We screen 11 crystals that contain tin for a density of states near the Fermi level of 0.53 states/eV per atom, with a tolerance of 0.02 states/eV per atom. Each calculation uses PBEsol in CP2K 2026.2 and treats a single candidate. Before computing these properties, we relaxed each structure with rev-vdW-DF2.

We list the candidates together with their known mean atomic masses.

```
candidate	structure	mean atomic mass (u)
GeSnPbC	P3m1	102.6
ReSnTe4	P-6m2	135.9
Si3GeSnC3	P3m1	39.0
PtSnPbC	P3m1	133.3
MoSnTe2S2	P3m1	89.0
TaSnPbC	P3m1	129.7
Ge2Sn2Se3S3	C2/m	71.6
CuGeSn2O4	Cm	54.7
Sn2Te2SeS	P3m1	100.6
ReSnTe2S2	P3m1	104.0
Si3SnPbC3	P3m1	55.8
```

The choice of candidates follows a trend in earlier results for crystals that contain tin. There, a higher mean atomic mass mostly comes with a higher density of states near the Fermi level.

The search begins with Ge2Sn2Se3S3. Its density of states near the Fermi level is 0.37 states/eV per atom.

The value lies below the target, so we move to a higher mean atomic mass. Sn2Te2SeS has 100.6 u and gives 0.54 states/eV per atom.

With this result inside the tolerance, the search identifies this crystal and stops.